**Finding a target elastic constant C11 among crystals of space group P3m1**

The task is to find, among 10 crystals of space group P3m1, a crystal with an elastic constant C11 of 76.0 GPa, give or take 10.0 GPa. Calculations with AM05, carried out in SIESTA 5.4.2, are made for one candidate after another.

Each candidate's formation energy is available from earlier calculations, and the table that follows sets these values side by side.

| candidate | formation energy (eV/atom) |
|---|---|
| AlGaInAs3 | −0.31 |
| GaIn2Sb3 | −0.11 |
| MgCdO2 | −1.75 |
| ZnSiN2 | −0.73 |
| AlGaSbAs | −0.23 |
| Zn2TeSe | −0.41 |
| TiHgN2 | −0.52 |
| RbAu3PBr | −0.23 |
| WMoN2 | −0.35 |
| CdCuS2 | −0.25 |

The choice of candidates is guided by what earlier results show for crystals of space group P3m1, namely that those with a higher formation energy mostly have a lower elastic constant C11.

The first candidate is TiHgN2, and its elastic constant C11 comes out as 184.8 GPa. Because the last value is too high, the next candidate should have a higher formation energy. GaIn2Sb3, at −0.11 eV/atom, is chosen and yields 77.5 GPa. This crystal is therefore the one the search was looking for.